For NbAu2 (P6/mmm), the lattice parameter c should come to 2.7061 Å, within 0.0020 Å. Calculations with HSE06 in the unnamed plane-wave code determine the pressure needed. Calculations are available only at the following settings: 0, 4, 8 and 12 GPa.

The search begins at 0 GPa, with a result of 2.7230 Å. So far the result is too high. It is known that pressure usually shortens the lattice parameters. The search therefore continues with 8 GPa and obtains 2.6923 Å. Drawing a straight line through the last two results puts the target near 4.4 GPa. At the nearest setting, 4 GPa, the result is 2.7071 Å. With this value inside the tolerance, no further runs are needed.